## Which pressure gives Ba2SrSi6N2O12 (P3) the wanted mean nearest-neighbour distance

Search for Ba2SrSi6N2O12 (P3): at what pressure is the mean nearest-neighbour distance equal to 1.7438 Å, within 0.0010 Å? Each run is a PBEsol calculation in VASP. Runs are available only at 0, 3, 6 and 12 GPa.

Starting at 0 GPa gives 1.7717 Å. The value is too high, and pressure usually brings the atoms closer together. So 3 GPa comes next. It gives 1.7645 Å.

By a straight line through the last two results, the target lies near 11.6 GPa. So the next run is at 12 GPa. It gives 1.7435 Å. 1.7435 Å at 12 GPa is close enough to 1.7438 Å. The search ends after three runs.